To find a longitudinal speed of sound of 7.0 km/s within 0.1 km/s among 11 crystals that contain oxygen, we calculated the candidates one at a time with MACE-MPA-0 in MACE. Here is the volume per atom for each candidate, taken from earlier calculations.

| candidate | structure | volume per atom (Å³) |
|---|---|---|
| MgHfTa2O8 | P2 | 11.9 |
| BaTiAl2O6 | P4/mmm | 10.7 |
| Li2TaNbO6 | P4/m | 11.7 |
| Ga2InBiO6 | P-3m1 | 12.9 |
| SiSn3O8 | R-3 | 10.4 |
| NaSbO2 | C2/c | 16.1 |
| LaY2ScSi4O14 | C2 | 13.4 |
| TaNbO4 | Pmmm | 12.1 |
| BPO4 | I-4 | 11.1 |
| ZnO | wurtzite | 12.4 |
| Mg6CdO7 | R-3m | 10.2 |

Since earlier results for crystals that contain oxygen show a larger volume per atom mostly going with a lower longitudinal speed of sound, the search follows that pattern when choosing candidates.

The search begins with Mg6CdO7, at 7.9 km/s. Since that is too high, we pick BPO4, whose volume per atom is larger at 11.1 Å³. Its result is 7.2 km/s. A linear estimate from the last two results points to a volume per atom of about 11.4 Å³. The closest remaining candidate is Li2TaNbO6, at 11.7 Å³, and it gives 7.0 km/s. This is the crystal the search was after, found after three runs.